The question addressed by these PBEsol calculations in VASP 6.6.1 is at which biaxial strain in the (0001) plane the maximum zone-centre phonon frequency without LO shift of SiGe3O8 (R-3) equals 786 cm⁻¹, within a tolerance of 4 cm⁻¹. Runs can be performed at -2.4, -1.2, 0, +1.2 and +2.4 %, and at no settings in between.

At 0 %, the first calculation gives a value of 737 cm⁻¹.

The value is below the target. Since one run alone does not indicate the direction, a second calculation follows at +1.2 %, yielding 723 cm⁻¹.

Since the change was in the wrong direction, the next calculation goes to the other side, to -1.2 %, and gives 756 cm⁻¹.

According to a straight line through the previous two runs, the target lies at about -3.4 %. At -2.4 %, the setting closest to this, the calculation gives 787 cm⁻¹.

Since this falls within the tolerance, the search is finished.